Among 8 crystals of space group P3m1, we searched for one with a maximum zone-centre phonon frequency without LO shift of 299.1 cm⁻¹, within 10.0 cm⁻¹, calculating one candidate at a time with SevenNet 0.13.0 at the SevenNet-l3i5 level. Table entries below give the mean nearest-neighbour distance of each candidate as known from earlier calculations.

| candidate | mean nearest-neighbour distance (Å) |
|---|---|
| CoCuAgIr | 2.63 |
| ZrHfCrN3 | 2.17 |
| Ti3Ta3Al2C4 | 2.27 |
| Ta2WMoP4 | 2.49 |
| MgZn2CdTe4 | 2.73 |
| Co2RhIr | 2.52 |
| SrMg2CO | 2.27 |
| NaLiSe2 | 2.69 |

Since earlier results for crystals of space group P3m1 show that a larger mean nearest-neighbour distance mostly goes with a lower maximum zone-centre phonon frequency without LO shift, the candidates are chosen with this in mind.

A first calculation for MgZn2CdTe4 gives 244.8 cm⁻¹. With the result below the target, we turned to CoCuAgIr, whose mean nearest-neighbour distance of 2.63 Å is smaller, and found 284.6 cm⁻¹. The value lies below the target, and the next candidate, Co2RhIr, has a smaller mean nearest-neighbour distance of 2.52 Å. It yields 296.0 cm⁻¹. The search therefore ends with this crystal, which is the one that was sought.